Goal: a density of 6.083 g/cm³ for Sr2CeSnO6 (P4/mmm), within 0.020 g/cm³, by adjusting the pressure. Calculations: PET-OMat-S+D3(BJ), UPET 0.3.1. Runs are possible at 0, 3, 6 and 9 GPa and at no other settings.

I started at 3 GPa, which gives 5.868 g/cm³. The result so far is too low. Since pressure raises the density, I moved to 6 GPa, which gives 5.986 g/cm³. By a straight line through the two latest results the target lies at about 8.5 GPa. At 9 GPa, the closest available, I get 6.097 g/cm³. That is within the tolerance, so the search ends here.